Among 17 crystals that contain sulfur, one with a band gap of 1.638 eV within 0.100 eV is sought. PBE calculations in GPAW treat one candidate at a time. The geometries were relaxed with r2SCAN prior to these calculations. Known values of mean atomic mass for all candidates:

```
candidate    structure  mean atomic mass (u)
PdS           P4_2/mmc                    69
KScTeS            Pmm2                    61
Cd2SnSe2S         I4mm                    89
Hg2SeS              Cm                   128
NbCu3Se2S2        Cmm2                    63
Mg3Be3Cd2S8       Cmm2                    36
Na3LiZn2S4        Imm2                    33
Zn6SeS5           P3m1                    53
Be3CdTe2S2        Cmm2                    57
Mg2SeS            P3m1                    40
NaAu3S2           C2/m                   113
Pb6SeS5          P-6m2                   124
HfTiMo2S8         C2/m                    56
Hg3SeS2             R3                   124
Sn4TeS3          Pm-3m                    87
Hg7Te5S2            Cm                   150
MgCd2S3         Cmc2_1                    58
```

Among crystals that contain sulfur, a higher mean atomic mass has mostly gone with a smaller band gap in earlier results. The choice of the next candidate relies on this, within crystals that contain sulfur only.

Starting with Pb6SeS5, the calculated band gap is 1.256 eV. Below target, so a lower mean atomic mass is needed. NaAu3S2, at 113 u, gives 1.119 eV. Contrary to the rule of thumb, NaAu3S2 moves the result away from the target, which shows that the mean atomic mass is not the only factor. The search continues. The next candidate, Cd2SnSe2S, has a lower mean atomic mass of 89 u and gives 0.000 eV. With Cd2SnSe2S, the result moved the wrong way despite its mean atomic mass. Other factors play a part, and the search goes on. The next candidate, Na3LiZn2S4, has a lower mean atomic mass of 33 u and gives 1.538 eV. This matches the target of 1.638 eV within the tolerance, so the crystal is the one looked for.